**A target transverse speed of sound among crystals that contain nitrogen**

Among 11 crystals that contain nitrogen, we search for one with a transverse speed of sound of 2.704 km/s within 0.080 km/s, calculating each candidate separately with PBEsol in the unnamed plane-wave code.

Values of volume per atom from earlier calculations are collected for all candidates in the following table.

```
candidate           volume per atom (Å³)
Y3CuN (Pm-3m)                     20.580
Ti3NbN4 (Pm-3m)                    9.639
HfNbN2 (P6_3/mmc)                 10.921
Y2Sc5GaN8 (P4/mmm)                11.837
VN (rock salt)                     8.448
Sc2GaIn2N5 (R3m)                  11.362
VAlN2 (P-4m2)                     10.807
TiNbN2 (R3m)                      12.437
HfV3N4 (P4/mmm)                    9.367
ZrVN (P4/nmm)                     12.488
HfNb2Mo3N6 (P-62m)                10.411
```

For crystals that contain nitrogen, earlier results show that a larger volume per atom mostly goes with a lower transverse speed of sound, and the choice of candidates followed this trend.

1. We start with HfV3N4, which gives a transverse speed of sound of 4.314 km/s.
2. This is too high, so a crystal with a larger volume per atom is next: ZrVN, whose volume per atom is 12.488 Å³. It gives 4.504 km/s.
3. The result of ZrVN goes against the rule of thumb and lies further from the target, so the volume per atom does not explain everything. The search continues. Since the value is too high, the next candidate is Y3CuN, with a larger volume per atom of 20.580 Å³. Its result is 2.722 km/s.

The result matches the target of 2.704 km/s within the tolerance, so this crystal is the one sought.